For Mo2P3F3 (Cmmm), we search for the pressure that yields a lattice parameter b of 9.2200 Å within 0.0070 Å, running r2SCAN calculations in the unnamed code. Only the settings 0, 1.5, 3 and 6 GPa enter the calculations, so the answer must come from among them.

We begin at 0 GPa and obtain 9.3590 Å. The current result is too high, and pressure usually shortens the lattice parameters. The next run therefore uses 3 GPa and yields 9.2880 Å.

The two most recent runs define a straight line that meets the target at about 5.9 GPa. The run at 6 GPa, the nearest available setting, gives 9.2225 Å. With this result inside the tolerance, the search concludes.